Pressure and the volume per atom of BiClO (P4/nmm)

Calculations with PBE+D3(BJ) in VASP are used to find the pressure at which BiClO (P4/nmm) attains a volume per atom of 17.77 Å³, to within 0.09 Å³. Calculations are available only at the settings 0, 2, 4 and 6 GPa.

The first run, at 0 GPa, gives 18.65 Å³. The value obtained so far is too high. Since pressure lowers the volume per atom, the next run uses 2 GPa, which gives 18.05 Å³.

The value moved toward the target without reaching it, and the search continues further at 4 GPa, which gives 17.61 Å³. Between the neighbouring settings 2 GPa and 4 GPa the result passes the target of 17.77 Å³, yet neither value is within the tolerance. The best available approximation is 4 GPa, which gives 17.61 Å³. Linear interpolation places the target at roughly 3.3 GPa.